This search covers 8 crystals of space group P-6m2 and looks for a Fermi velocity of 4.52 ×10⁵ m/s within 0.05 ×10⁵ m/s, using rSCAN as implemented in GPAW 26.7.0 for one candidate after another. Keep in mind that the geometries were taken from a PBE relaxation done beforehand. For every candidate we already know the mean atomic mass. It is listed below.

| candidate | mean atomic mass (u) |
|---|---|
| Ni2SeS | 57 |
| TiBeB | 23 |
| NbVC2 | 42 |
| TaNbC2 | 74 |
| VWC2 | 65 |
| TaVC2 | 64 |
| TaNbP2 | 84 |
| Cr2AsP | 52 |

To pick candidates we lean on earlier results for crystals of space group P-6m2: those with a higher mean atomic mass mostly have a lower Fermi velocity.

1. We begin with Ni2SeS and obtain 3.70 ×10⁵ m/s.
2. To bring the value up we choose a lower mean atomic mass: TiBeB has 23 u and gives 5.11 ×10⁵ m/s.
3. A linear estimate from the last two results points to a mean atomic mass of about 37 u. The closest remaining candidate is NbVC2, at 42 u. It gives 4.51 ×10⁵ m/s.

That is within the tolerance, so this is the crystal we were looking for.